Which biaxial strain in its plane gives Ge4Te2SeS (single layer) the wanted minimum direct gap

Goal: a minimum direct gap of 0.51 eV for Ge4Te2SeS (single layer), within 0.01 eV, by choice of biaxial strain in its plane. The runs are done with LDA in GPAW 26.7.0. The choice of settings is limited to 0, +1, +2 and +3 %.

We start at +1 % and obtain 0.55 eV. Too high, but a single point does not tell the direction. The second run, at +2 %, gives 0.60 eV. The linear estimate from the last two runs is about +0.2 %. We use the closest setting, 0 %, and get 0.51 eV. The result lies within the tolerance, and the target of 0.51 eV is met after three runs.

For reference, the runs described so far appear below in the order they were made.

```
strain (%)  minimum direct gap (eV)
1                              0.55
2                              0.60
0                              0.51
```